Search over biaxial strain in the (001) plane for a target minimum direct gap of K2TaVO6 (Amm2)

The aim was to find the biaxial strain in the (001) plane at which the minimum direct gap of K2TaVO6 (Amm2) reached 2.442 eV, within 0.010 eV. Each run was a PBEsol calculation in the unnamed plane-wave code. The calculations could be set up only at the following settings: -2.25, -1.5, -0.75 and 0 %.

The first calculation was done at 0 % and gave 2.349 eV. The value from the first run, made at the edge of the available settings, was too low. This left settings on one side only. −0.75 % came next and gave 2.414 eV. The direction was right, but the target was not yet reached, so −2.25 % came next and gave 2.545 eV. Since the results at −2.25 % and −0.75 % were on either side of the target, −1.5 % was tried next and gave 2.478 eV. Since −1.5 % and −0.75 % are neighbouring settings and their results enclosed 2.442 eV, no further runs were possible. Neither was within the tolerance. The closest value, 2.414 eV, came from −0.75 %, and a straight line between the two results reached the target at about −1.08 %.